The question is which of 10 crystals that contain gallium has a minimum direct gap of 0.907 eV, within 0.070 eV. The minimum direct gap is calculated with PBE+D3 in VASP 6.6.1, one candidate after the other. Structure relaxation was done with PBEsol prior to the calculations listed here.

For all candidates, the mean atomic mass is known in advance:

| candidate | structure | mean atomic mass (u) |
|---|---|---|
| GaInP2 | P3m1 | 61.6 |
| Al3Ga2P5 | C2 | 37.5 |
| Al4GaAs5 | I-4 | 55.2 |
| GaAlN2 | P3m1 | 31.2 |
| AlGaIn2O6 | R3 | 42.2 |
| Ga2In2AsP3 | Cm | 67.1 |
| AlGa2Sb3 | Imm2 | 88.6 |
| Al2GaInSe6 | Cm | 71.2 |
| Al3Ga2As5 | C2 | 59.5 |
| AlGaInSb3 | Imm2 | 96.1 |

In earlier results for crystals that contain gallium, the mean atomic mass and the minimum direct gap mostly move in opposite directions. A higher mean atomic mass points to a smaller minimum direct gap. This guides the search.

1. First candidate: Ga2In2AsP3. Result: 0.661 eV.
2. Too low. We pick a candidate with a lower mean atomic mass, GaInP2 (61.6 u). The result is 0.737 eV.
3. A straight line through the last two results puts the target at a mean atomic mass of about 49.3 u. Among those left, Al4GaAs5 comes nearest (55.2 u). It gives 1.643 eV.
4. By a straight line through the last two points, the target lies at a mean atomic mass near 60.4 u. We pick Al3Ga2As5, with 59.5 u. It gives 1.403 eV.

After four runs, the search stopped without a hit. The expected range for the mean atomic mass is 59.5 u to 61.6 u. This follows from the results and the rule used to pick candidates. No untried candidate is inside this range. The best result was 0.737 eV, for GaInP2.